### Dependence of the density of TaVO5 (I4mm) on pressure

This section determines the pressure at which the density of TaVO5 (I4mm) reaches 4.599 g/cm³, within 0.020 g/cm³, using rev-vdW-DF2 calculations in CP2K. Runs can be carried out at 0, 4, 8 and 12 GPa, and at no other setting.

The search begins at 0 GPa, where the result is 4.350 g/cm³. It is known that pressure raises the density. As the result so far is too low, the search moves to 8 GPa, where the value is 4.606 g/cm³. After two runs, the search ends at 8 GPa, where the value of 4.606 g/cm³ meets the target.